# Search over biaxial strain in the (001) plane for a specified volume per atom of WSeS (Pm)

The task is to find the biaxial strain in the (001) plane at which the volume per atom of WSeS (Pm) reaches 18.299 Å³, to within 0.050 Å³. Calculations with PBE+D3(BJ) in the unnamed plane-wave code are used to answer it. Calculations can only be run at the following settings: -3.6, -2.4, -1.2 and 0 %.

A first calculation at 0 % yields 18.659 Å³.

The result stands too high, and stretching a crystal usually gives it more volume. On that basis -1.2 % is chosen next and gives 18.294 Å³.

The value falls within tolerance, which concludes the search after two runs.

For exactly 18.299 Å³, interpolation between the runs gives a setting of about -1.18 %.